Using the unnamed code with HSE06, we calculate the transverse speed of sound of 15 crystals that contain tungsten, one at a time, looking for a value of 2.97 km/s within 0.06 km/s.

For every candidate, the mean atomic mass is already known and is given in the following table.

```json
[
  {"candidate": "Pt2WMo", "structure": "P4/mmm", "mean atomic mass (u)": 167.5},
  {"candidate": "TaW2Mo3", "structure": "P4/mmm", "mean atomic mass (u)": 139.4},
  {"candidate": "WMoSiGe3", "structure": "Amm2", "mean atomic mass (u)": 87.6},
  {"candidate": "InWO4", "structure": "Cmmm", "mean atomic mass (u)": 60.4},
  {"candidate": "Nb5WMo4", "structure": "P4/mmm", "mean atomic mass (u)": 103.2},
  {"candidate": "TaW2Mo", "structure": "Heusler", "mean atomic mass (u)": 161.1},
  {"candidate": "TiAl10W", "structure": "P312", "mean atomic mass (u)": 41.8},
  {"candidate": "W2SiGe3", "structure": "Amm2", "mean atomic mass (u)": 102.3},
  {"candidate": "VW2N3", "structure": "R32", "mean atomic mass (u)": 76.8},
  {"candidate": "ZnWN2", "structure": "P6_3/mmc", "mean atomic mass (u)": 69.3},
  {"candidate": "NbW4Mo", "structure": "C2/m", "mean atomic mass (u)": 154.0},
  {"candidate": "TaW2N3", "structure": "R32", "mean atomic mass (u)": 98.4},
  {"candidate": "TiAlWC", "structure": "P-3m1", "mean atomic mass (u)": 67.7},
  {"candidate": "AlWN2", "structure": "P3m1", "mean atomic mass (u)": 59.7},
  {"candidate": "Zr3WSi2", "structure": "Fmm2", "mean atomic mass (u)": 85.6}
]
```

For crystals that contain tungsten, previous calculations suggest that as the mean atomic mass rises, the transverse speed of sound tends to fall. We choose the next candidate on that basis.

We start with AlWN2. Its transverse speed of sound is calculated to be 3.53 km/s. Too high. A higher mean atomic mass should help, so W2SiGe3 is next, with a mean atomic mass of 102.3 u. It gives 3.93 km/s. Contrary to the rule of thumb, W2SiGe3 takes us further from the target. Clearly the mean atomic mass does not decide everything, but we carry on. To bring the value down, we pick a crystal with a higher mean atomic mass: Pt2WMo, at 167.5 u. This gives 2.99 km/s. As this falls within the tolerance, the search ends with this crystal, after three runs in total.